At which share of Sn replaced by Ge does HfSn3O8 (C2/m) reach a lattice parameter a of 9.4859 Å, within 0.0300 Å? We answer that by running LDA calculations in VASP. We can only run it at 0, 33.3, 66.7 and 100 %, so those are the settings to pick from.

We start at 33.3 % and get 9.2652 Å. That's too low, and from one run we can't tell which way to go, so we try 0 %. It gives 9.4908 Å. That lands inside the tolerance around the target of 9.4859 Å, so we stop.